## Crystal selection by density of states near the Fermi level among films that contain boron

Objective: identify which of 9 films that contain boron has a density of states near the Fermi level of 0.46 states/eV per atom, within 0.01 states/eV per atom. The density of states near the Fermi level is calculated for one candidate at a time with PBE in Quantum ESPRESSO 7.5.

Earlier calculations give the following values of mean nearest-neighbour distance for the candidates.

| candidate | crystal structure | film | mean nearest-neighbour distance (Å) |
|---|---|---|---|
| NiPdB(100) | Pmn2_1 | 4.6 Å | 1.974 |
| LiBC5(010) | Amm2 | 15.3 Å | 1.542 |
| V2NiB3(001) | – | 9 Å, Ni at the surface | 1.947 |
| V2WB3(001) | – | 9 Å, W at the surface | 2.002 |
| VB(001) | – | 9 Å, V at the surface | 1.973 |
| NiB(001) | Cmcm | 7.5 Å | 1.934 |
| ReWB(110) | Fmmm | 6.1 Å | 2.285 |
| TiBeB(11-20) | P-6m2 | 9.8 Å | 2.020 |
| LiScBC2(110) | – | 9 Å, Li at the surface | 1.723 |

Among films that contain boron, a larger mean nearest-neighbour distance has mostly gone with a higher density of states near the Fermi level in earlier results. The next candidate is chosen on this basis.

Run 1, LiScBC2(110): 0.37 states/eV per atom.

Below target. Selecting a larger mean nearest-neighbour distance: NiB(001), mean nearest-neighbour distance 1.934 Å, result 0.37 states/eV per atom.

The value is too low. TiBeB(11-20), with its larger mean nearest-neighbour distance of 2.020 Å, is calculated next and yields 0.59 states/eV per atom.

From a linear estimate, the target corresponds to a mean nearest-neighbour distance near 1.969 Å. VB(001), with 1.973 Å, is the nearest remaining choice and gives 0.46 states/eV per atom.

The search is complete: the crystal sought has been identified after four runs.